# Lattice parameter a of MgI2 (CdI2 type) as a function of share of I replaced by Cl

For MgI2 (CdI2 type), we look for the share of I replaced by Cl that gives a lattice parameter a of 3.90 Å within 0.07 Å. The lattice parameter a is calculated with r2SCAN+D3(BJ), using VASP 6.6.1. Runs can be done at 0, 16.7, 83.3 and 100 %, and at no other setting.

The first run, at 83.3 %, gives 3.70 Å. This is too low. One run does not show which direction to go, so a second run is made at 100 %. It gives 3.61 Å.

A linear estimate from the last two runs puts the target near 46 %. We use the closest available setting, 16.7 %. It gives 4.06 Å. The search ends without a match. The target of 3.90 Å lies between the results for the neighbouring settings 16.7 % and 83.3 %, but neither result is within the tolerance. The closer of the two is 16.7 %, with 4.06 Å. A straight line between the two results reaches the target at about 46 %.